# Ionisation energy across films with (11-20) faces: finding a suitable candidate

The task is to find which of 10 films with (11-20) faces has an ionisation energy of 5.08 eV, within 0.05 eV. The ionisation energy is computed with PBEsol+D3(BJ) in GPAW 26.7.0, one candidate at a time. The structures used here were first relaxed with PBEsol. The tabulated values were then calculated on those fixed structures. Previous calculations provide the band gap for every candidate:

```
candidate	crystal structure	film	band gap (eV)
Li2BrF(11-20)	–	8 Å, F at the surface	4.88
Si3SnC4(11-20)	P3m1	8.0 Å	0.29
Ga2AsN(11-20)	P3m1	5.4 Å	0.56
Mg4AlSb(11-20)	R-3m	4.7 Å	0.40
In4AsP3(11-20)	–	10 Å, As at the surface	0.96
Ga4Sb2AsP(11-20)	–	8 Å, P at the surface	0.85
Al2GaAsP2(11-20)	P3m1	7.8 Å	1.17
ZnHgS2(11-20)	–	8 Å, S at the surface	1.42
AlGaSbAs(11-20)	R3m	10.5 Å	0.49
MgZnTe2(11-20)	P3m1	11.0 Å	2.08
```

We rely on a trend seen earlier for films with (11-20) faces: where the band gap is larger, the ionisation energy is mostly higher as well. This helps decide which candidate comes next.

The first candidate is ZnHgS2(11-20), and its ionisation energy comes out at 5.88 eV. To bring the value down toward the target, we try a smaller band gap. Si3SnC4(11-20), at 0.29 eV, gives 5.02 eV. According to a straight line through the two most recent results, the target corresponds to a band gap of about 0.37 eV. The candidate closest to this value is Mg4AlSb(11-20), with 0.40 eV, and it produces 3.76 eV. The rule of thumb failed for Mg4AlSb(11-20), whose result moved away from the target. Band gap is only part of the picture, and the search goes on. To bring the value up toward the target, we try a larger band gap. Al2GaAsP2(11-20), at 1.17 eV, gives 5.41 eV. A straight line through the last two results suggests a band gap near 1.02 eV. In4AsP3(11-20), at 0.96 eV, is the nearest remaining candidate and yields 5.05 eV. This crystal meets the target of 5.08 eV within the tolerance, so it is the one we were looking for, found after five runs.